Using SevenNet-0 in SevenNet, we calculate the elastic constant C12 of one candidate at a time, looking among 8 crystals of space group F-43m that contain nickel for one that gives 130.45 GPa within 2.00 GPa.

From earlier calculations, we already know the formation energy of each candidate. They are listed here.

\begin{tabular}{lr}
\hline
candidate & formation energy (eV/atom) \\
\hline
BeFeNiSi & -0.478 \\
NiCu2Ag & 0.196 \\
AlNiAgRu & 0.012 \\
AlNiCuAg & -0.158 \\
FeCoNi2 & -0.005 \\
TiNiWMo & -0.222 \\
AlNiCu2 & -0.288 \\
TiNiCu2 & -0.209 \\
\hline
\end{tabular}

A useful pattern from earlier results: among crystals of space group F-43m that contain nickel, a higher formation energy mostly comes with a lower elastic constant C12. We will use this as a guide. Our first calculation is for TiNiCu2, with a result of 151.88 GPa. Too high. The next candidate should have a higher formation energy, so we take FeCoNi2, at -0.005 eV/atom, and get 131.74 GPa. We are now close enough to the target of 130.45 GPa, and this crystal is the one we wanted.